Finding the biaxial strain in the (001) plane that gives PdS2 (Pbca) a chosen mean nearest-neighbour distance

Let me now determine at which biaxial strain in the (001) plane the mean nearest-neighbour distance of PdS2 (Pbca) equals 2.161 Å to within 0.001 Å. I calculate it with PBE+D3(BJ), running VASP. My calculations are limited to the following settings: -2.4, -1.6, -0.8 and 0 %.

The first run, at 0 %, gives 2.164 Å. I have a value that is too high. Because stretching a crystal usually moves its atoms apart, the next setting to try is -1.6 %, and it yields 2.158 Å. Drawing a straight line through the last two results, I expect the target near -0.80 %. I take the closest available setting, -0.8 %, and get 2.161 Å. This is close enough. The answer is -0.8 %, where the value is 2.161 Å.